# Finding a crystal with a chosen band gap among crystals that contain magnesium

Which of 11 crystals that contain magnesium has a band gap of 1.097 eV, within 0.200 eV? The band gap is calculated with LDA in CP2K, one candidate at a time.

The table below gives the known mean atomic mass of every candidate.

```
candidate  structure  mean atomic mass (u)
Mg2SeS           R3m                  39.9
Ca3MgOF6      Pmn2_1                  25.0
Mg5ZnO6         Cmmm                  23.6
MgZnGe2O6         R3                  33.1
MgIn            R-3m                  69.6
Mg2FeH6        Fm-3m                  12.3
Mg2ZnCuO4     P4/mmm                  30.2
MgCdPb2P4        I-4                  84.4
MgTiO3          Imma                  24.0
MgAl2H8        P-3m1                   7.8
MgSnO2          Aem2                  43.8
```

Among crystals that contain magnesium, a higher mean atomic mass has in earlier results mostly gone with a smaller band gap. The search makes use of this.

1. The search begins with Mg2SeS. Its band gap is calculated as 2.405 eV.
2. The value lies above the target. The next candidate has a higher mean atomic mass: MgSnO2, at 43.8 u, which gives 1.041 eV.

This lies within the tolerance of the target, and the crystal is the one looked for. The search ends after two runs.